The goal is a band gap of 0.63 eV, within 0.08 eV. There are 13 films that contain cadmium to choose from, and each is calculated with PBEsol in VASP only when needed.

For each candidate, the mean nearest-neighbour distance was obtained in earlier calculations. The values are collected here.

```
candidate	crystal structure	film	mean nearest-neighbour distance (Å)
CdSnP2(110)	I-42d	6.3 Å	2.490
Mg15Al2Cd3(111)	–	13 Å, Al at the surface	3.066
Zn2Cd3Se2S3(11-20)	R3m	4.1 Å	2.357
Zn2CdO3(010)	Imm2	20.0 Å	1.984
MgAl2CdPt4(001)	–	10 Å, Cd at the surface	2.563
Sr3Cd2O5(001)	–	13 Å, Cd at the surface	2.409
Cd2AsI(11-20)	R3m	4.5 Å	2.608
KCdSb(100)	P4/nmm	11.9 Å	3.078
Cd2TeS(110)	–	9 Å, S at the surface	2.585
ZnCdO2(11-20)	P3m1	10.1 Å	1.987
CdAuSn8(010)	C222	17.7 Å	2.855
EuCd2Sb2(10-11)	–	7 Å, Eu at the surface	2.942
Hf4CdPt(100)	C2/m	22.6 Å	2.873
```

To pick the next candidate, we use a trend seen in earlier results for films that contain cadmium: a larger mean nearest-neighbour distance mostly comes with a smaller band gap.

First, MgAl2CdPt4(001) is calculated, giving 0.00 eV. Too low. A smaller mean nearest-neighbour distance is needed, so Zn2Cd3Se2S3(11-20) (2.357 Å) is next, giving 2.19 eV. From a linear estimate based on the last two results, the target lies near a mean nearest-neighbour distance of 2.504 Å. We take CdSnP2(110) (2.490 Å) and get 0.42 eV. Drawing a straight line through the last two results gives a mean nearest-neighbour distance of about 2.474 Å. The closest remaining candidate is Sr3Cd2O5(001), at 2.409 Å, which gives 0.59 eV. Since the result lies within the tolerance, the search is over and this crystal is the one sought.